## Finding the right biaxial strain in the (001) plane for a chosen strain normal to the plane in HfTiN2 (C2)

The question here is which biaxial strain in the (001) plane brings the strain normal to the plane of HfTiN2 (C2) to -2.118 %, within 0.200 %. We answer it with PET-MAD-S 1.6 calculations in UPET 0.3.1. The possible settings are -2.4, -1.2, +1.2 and +2.4 %. Runs at other values are not an option.

The first run, at -2.4 %, gives 2.173 %. Physics gives a clear hint here, since a crystal that is stretched in a plane usually gets thinner across it. As the value so far is too high, the next step is -1.2 %, which yields 1.076 %. The last two runs, joined by a straight line, reach the target at roughly +2.3 %. So the next run is at +2.4 %, the nearest setting available, giving -1.999 %. This is close enough to the target of -2.118 %, and the search stops.